## Which biaxial strain in the (110) plane gives Ti6Ni16Ge7 (Fm-3m) the wanted density

This exercise finds the biaxial strain in the (110) plane giving Ti6Ni16Ge7 (Fm-3m) a density of 7.87 g/cm³, within 0.02 g/cm³. All runs are PBEsol calculations in the unnamed plane-wave code. The calculations can be set up for the following settings and no others: 0, +1.2, +2.4 and +3.6 %.

Starting at +3.6 % gives 7.77 g/cm³. It is known that stretching a crystal usually lowers its density. The value so far is too low, so the next run uses +2.4 %, with a result of 7.87 g/cm³. The deviation from the target of 7.87 g/cm³ is within the tolerance, so no further runs are needed.